Using the unnamed code and r2SCAN, the transverse speed of sound of 8 crystals of space group C2 that contain phosphorus is calculated one candidate at a time until a value of 2.6 km/s within 0.1 km/s is found. Listed below is the volume per atom of every candidate, as known from earlier calculations.

| candidate | volume per atom (Å³) |
|---|---|
| Ga6SbAs2P3 | 22.4 |
| Ga4Cu2P2SeS3 | 19.7 |
| Ga4Cu2P2Se3S | 20.7 |
| Ga6Sb2AsP3 | 23.3 |
| Zn2Ge2Sb3P | 26.1 |
| Zn3Si2GeP6 | 19.2 |
| Zn2Ge2SbP3 | 21.8 |
| Zn3SiGe2P6 | 19.5 |

Earlier results for crystals of space group C2 that contain phosphorus show that those with a larger volume per atom mostly have a lower transverse speed of sound. For crystals of space group C2 that contain phosphorus, this is used to guide the choice. The transverse speed of sound of Zn2Ge2SbP3, taken first, comes out as 3.2 km/s. With the result too high, Ga6Sb2AsP3 is calculated next, as its volume per atom of 23.3 Å³ is larger. The value obtained is 3.1 km/s. A larger volume per atom is sought because the last value is too high. The candidate Zn2Ge2Sb3P (26.1 Å³) is taken and gives 2.6 km/s. This is the crystal that was looked for. The search is concluded after three runs.